This section follows a search for the biaxial strain in the (0001) plane that brings the mean nearest-neighbour distance of TaAs (WC type) to 2.6488 Å, with a tolerance of 0.0020 Å, based on optB88-vdW runs in CP2K 2026.2. Runs are available at -3, -1.5, 0, +1.5 and +3 % and at no other settings, which means the setting in question can only be one of these.

The initial run is made at 0 % and gives 2.6400 Å.

It is known that stretching a crystal usually moves its atoms apart. With the current value too low, this pointed the search toward +1.5 %, and the run there gave 2.6495 Å.

The result is within the tolerance of the target, which concludes the search.

Interpolated between the runs, the setting for exactly 2.6488 Å comes to about +1.39 %.